**Finding a target band gap among crystals that contain selenium**

I tried to identify which of 11 crystals that contain selenium has a band gap matching 1.63 eV within 0.10 eV. For this I ran mBJ calculations in VASP 6.6.1, one candidate at a time. The atomic positions and cell shapes come from a relaxation that I had done before with PBEsol.

I started from the known mean atomic mass of the candidates, listed below.

| candidate | structure | mean atomic mass (u) |
|---|---|---|
| SrSe | rock salt | 83.30 |
| CsHSeO4 | P2_1/c | 39.55 |
| BaSe | rock salt | 108.15 |
| BiSbSe3 | Cc | 113.53 |
| ZnCd3Se4 | P-43m | 89.81 |
| Cd4TeSeS2 | Pm | 90.04 |
| Mg6TeSe3S2 | C2 | 47.87 |
| In3Ag5Se4 | Cm | 99.97 |
| GaAgSeS | I2_12_12_1 | 72.16 |
| Sn2Sb2Te4Se | Cm | 118.92 |
| NaAuSe | P4/nmm | 99.64 |

For crystals that contain selenium, earlier results suggest that the band gap is mostly smaller when the mean atomic mass is higher. I used this rule to pick candidates.

I started with Sn2Sb2Te4Se, which gave 0.00 eV.

This was too low, so I chose a crystal with a lower mean atomic mass next: NaAuSe, whose mean atomic mass is 99.64 u. It gave 0.32 eV.

The value was too low. I therefore picked SrSe, with a lower mean atomic mass of 83.30 u, and got 3.06 eV.

A straight line through the last two results puts the target at a mean atomic mass of about 91.83 u. Of the candidates left, Cd4TeSeS2 (90.04 u) comes nearest, and it gave 1.59 eV.

That meets the target of 1.63 eV within the tolerance, so this is the crystal I wanted, found after four runs.